At what thickness of a film with (110) faces does the ionisation energy of SnSiO4 (I4_1/amd) come to 9.257 eV, within 0.004 eV? Calculations with HSE06@PBE in GPAW provide the answer. All structures had first been relaxed using PBE. I could run the calculations only at the following settings: 4.6, 7, 9.3 and 11.6 Å.

The starting point was 9.3 Å, where the value came out as 9.248 eV. Too low a value and no indication of direction led to a second run, at 7 Å, which yielded 9.228 eV. That step took the value away from the target. The next run was at 11.6 Å, on the opposite side, and gave 9.257 eV. This falls within the tolerance, and the search was complete.

I list the runs here in the order in which they were performed.

| thickness (Å) | ionisation energy (eV) |
|---|---|
| 9.3 | 9.248 |
| 7 | 9.228 |
| 11.6 | 9.257 |